**Locating a target band gap among crystals of space group P3m1 that contain sulfur**

The question is which of 13 crystals of space group P3m1 that contain sulfur has a band gap of 2.111 eV, within 0.100 eV. The band gap is calculated with rSCAN in VASP, one candidate at a time. The volume per atom of each candidate, known from earlier calculations, is listed below.

| candidate | volume per atom (Å³) |
|---|---|
| CdPbS2 | 29.9 |
| CdHgSeS | 27.5 |
| Hg2TeS | 30.8 |
| Zn3SeS2 | 20.5 |
| Zn2TeS | 23.9 |
| MgZn3Se2S2 | 21.9 |
| Cd2TeS | 30.1 |
| MgZnSeS | 22.7 |
| Hg3SeS2 | 27.3 |
| ReWMoS9 | 26.8 |
| Mg3SeS2 | 23.7 |
| CaZnSeS | 26.6 |
| Cd3SeS2 | 26.5 |

The choice is guided by earlier results for crystals of space group P3m1 that contain sulfur, in which the band gap is mostly smaller where the volume per atom is larger.

The search starts with ReWMoS9, which gives 0.000 eV. This result is too low, so a crystal with a smaller volume per atom is taken next: Zn3SeS2, with a volume per atom of 20.5 Å³. It gives 2.108 eV. The result meets the target of 2.111 eV within the tolerance, so this is the crystal sought.